The maximum atomic spin moment of TiCo2Ni (P4/mmm) is to be brought to 0.881 μB, within 0.001 μB, by adjusting the biaxial strain in the (100) plane. All runs use PBEsol in FLEUR. The runs were restricted to -1.6, -0.8, 0, +0.8 and +1.6 %, and no other settings can be evaluated.

A first calculation is made at +1.6 %, with the result 0.970 μB.

An extreme setting was used for the first run, and the resulting value exceeded the target. The remaining settings all lie on one side of it. Of these, +0.8 % came next and gave 0.928 μB.

A linear estimate from the last two results places the target near -0.10 %. At 0 %, the closest setting available, the value is 0.881 μB.

This lies within the tolerance, and the search ends here.

For reference, every run from the preceding account is given below in the sequence in which it was made.

```
strain (%),max. spin moment of an atom (μB)
1.6,0.970
0.8,0.928
0,0.881
```